So, for BN (wurtzite): which share of N replaced by P brings its mean nearest-neighbour distance to 1.67 Å, to within 0.02 Å? We'll work it out with PBE, using the unnamed plane-wave code. Keep in mind that the choices are 0, 33.3, 66.7, 83.3 and 100 %. We can't do a run at any other setting.

The first run, at 83.3 %, gives 1.80 Å.

That's too high, and from one run we can't tell which way to go, so we try 33.3 %. It gives 1.66 Å.

That's within the tolerance of the target, so we can stop here.